# Identifying a crystal with a specified lattice parameter a among crystals of space group I4mm that contain nitrogen

The aim was to find which of 10 crystals of space group I4mm that contain nitrogen has a lattice parameter a of 3.089 Å, within 0.005 Å. Candidates were calculated one after another using PBE in the unnamed plane-wave code. The table below gives the known mean atomic mass for each candidate.

| candidate | mean atomic mass (u) |
|---|---|
| ZrTiCrN3 | 38.9 |
| ZrTi3NbN5 | 39.8 |
| ZrTi3TaN5 | 48.6 |
| ZrHfCrN3 | 60.6 |
| GaInBN3 | 39.6 |
| ZrTi3VN5 | 35.6 |
| ZrNbCrN3 | 46.4 |
| HfTa2Nb2N5 | 79.6 |
| ScGaInN3 | 45.3 |
| GaInSbN3 | 58.1 |

Among crystals of space group I4mm that contain nitrogen, a higher mean atomic mass mostly goes with a larger lattice parameter a, according to earlier results. We use this to guide the search.

ScGaInN3 was calculated first and gave a lattice parameter a of 3.107 Å.

Since the value was above the target, we chose a crystal with a lower mean atomic mass. The choice was ZrTi3NbN5, at 39.8 u, which gave 3.093 Å.

It is therefore the crystal that was looked for. The search required two runs.